### Determination of the pressure that sets the density of In7Cu2Ag2Au (P2)

The aim is to find the pressure at which In7Cu2Ag2Au (P2) has a density of 9.791 g/cm³, within 0.030 g/cm³. The density is calculated with PBEsol in GPAW. For this search, runs are limited to 0, 2, 4 and 6 GPa.

The search starts at 2 GPa, which gives 9.579 g/cm³. So far the result is too low. It is known that pressure raises the density. The next setting is therefore 6 GPa, and it yields 9.980 g/cm³. Fitting a straight line to the last two results puts the target near 4.1 GPa. The run is made at 4 GPa, the nearest available setting, and gives 9.789 g/cm³. This is within the tolerance of the target, and the search stops after three runs.

The table that follows summarizes every run, in the order in which it was made.

```
pressure (GPa)  density (g/cm³)
2                         9.579
6                         9.980
4                         9.789
```